I looked for the biaxial strain in the (001) plane at which NbAl3 (I4/mmm) has a density of 4.563 g/cm³, within 0.008 g/cm³. The runs used PBEsol in Quantum ESPRESSO 7.5. Keep in mind that the settings are limited to 0, +0.75, +1.5 and +2.25 %.

I started at 0 %. That gave 4.618 g/cm³. The value is too high. From physics, stretching a crystal usually lowers its density. So the next run uses +1.5 %. The result is 4.506 g/cm³. A straight line through the two latest results hits the target near +0.74 %. The nearest setting is +0.75 %, and there the result was 4.561 g/cm³. This lies within the tolerance of the target. The search took three runs.